We sought the strain along [001] under uniaxial stress at which the minimum direct gap of Ba2HfPbO6 (P4/mmm) reaches 1.058 eV, within 0.030 eV, using r2SCAN calculations in the unnamed plane-wave code. Runs are available at -2.4, -1.2, 0, +1.2 and +2.4 % and at no other settings.

Starting at 0 %, we obtain 1.199 eV.
The value is too high. A further run at +2.4 % was needed to determine the direction of the trend, and gives 0.887 eV.
A straight line through the last two runs reaches the target at about +1.1 %. The nearest available setting is +1.2 %, which gives 1.040 eV.
This lies within the tolerance, and the search ends here.